In this part we want to find the thickness of a film with (111) faces at which the mean nearest-neighbour distance of V (bcc) reaches 2.3754 Å, within 0.0100 Å. To answer this we ran calculations with PBEsol in the unnamed code. Only the settings 3.4, 7.7, 12 and 16.2 Å were possible for the runs.

The run at 12 Å comes out at 2.4176 Å. This is too high, and one run cannot tell us which way to go, so we tried 7.7 Å next. It gives 2.3755 Å. That is within the tolerance, so the search stops here.